**Screening crystals that contain tungsten for a given density of states near the Fermi level**

This section looks for a crystal among 10 crystals that contain tungsten whose density of states near the Fermi level is 0.499 states/eV per atom, give or take 0.030 states/eV per atom. Candidates are calculated one by one with AM05 in Quantum ESPRESSO.

We already know the mean atomic mass of each candidate, collected in the table below.

| candidate | mean atomic mass (u) |
|---|---|
| AgW3 (Fm-3m) | 164.85 |
| NbWC (P3m1) | 96.25 |
| CoW3 (Fm-3m) | 152.61 |
| HfWO4 (P4/mmm) | 71.05 |
| FeW3 (Fm-3m) | 151.84 |
| WSi2 (I4/mmm) | 80.00 |
| BaWO3 (cubic perovskite) | 73.83 |
| WN (P6_3/mmc) | 98.92 |
| TiWSi2Ge2 (F222) | 72.19 |
| NbAlW2 (Heusler) | 121.89 |

For crystals that contain tungsten, a higher mean atomic mass has mostly gone along with a higher density of states near the Fermi level in earlier results. That trend guides which candidate to try.

We begin with WSi2, whose density of states near the Fermi level comes out as 0.084 states/eV per atom.

The value falls short, so we move to NbAlW2, with a higher mean atomic mass of 121.89 u, and obtain 0.864 states/eV per atom.

A linear estimate through the two most recent results gives a mean atomic mass of about 102.29 u. Of the candidates still available, WN (P6_3/mmc) lies nearest at 98.92 u, and its result is 0.306 states/eV per atom.

Where does this leave the search? Judging by the results and the rule used to choose candidates, the wanted mean atomic mass lies between 98.92 u and 121.89 u. None of the remaining candidates sits in that window, so the search ends after three runs. The best we found was 0.306 states/eV per atom for WN (P6_3/mmc).